Matching a wanted Young's modulus across crystals of space group Imm2

Among 12 crystals of space group Imm2, one with a Young's modulus of 198 GPa within 6 GPa is sought. LDA calculations in CP2K, one candidate at a time. Earlier calculations give the mean nearest-neighbour distance of each candidate:

| candidate | mean nearest-neighbour distance (Å) |
|---|---|
| Al3P2N | 2.05 |
| Mg3Se2S | 2.49 |
| AlGa2SbP2 | 2.41 |
| In3Sb2P | 2.62 |
| Ga3Sb2P | 2.44 |
| Al3Sb2P | 2.45 |
| Si2Ge3Pb | 2.41 |
| In3AsP2 | 2.54 |
| Si5Sn | 2.36 |
| ZnCd4Se2S3 | 2.45 |
| Ga3As2P | 2.37 |
| Al3PN2 | 1.96 |

The search is guided by earlier results for crystals of space group Imm2: where the mean nearest-neighbour distance is larger, the Young's modulus is mostly lower.

1. For Al3Sb2P, the first candidate, Young's modulus is 93 GPa.
2. Below the target, so a smaller mean nearest-neighbour distance is tried next. Al3P2N, at 2.05 Å, gives 158 GPa.
3. Since the target is undershot, the next candidate is Al3PN2, whose mean nearest-neighbour distance is smaller at 1.96 Å, and it returns 214 GPa.

Search ended without a match after three runs. The results so far and the search rule place the wanted mean nearest-neighbour distance between 1.96 Å and 2.05 Å, but no untried candidate falls in that range. Closest result: Al3PN2, with 214 GPa.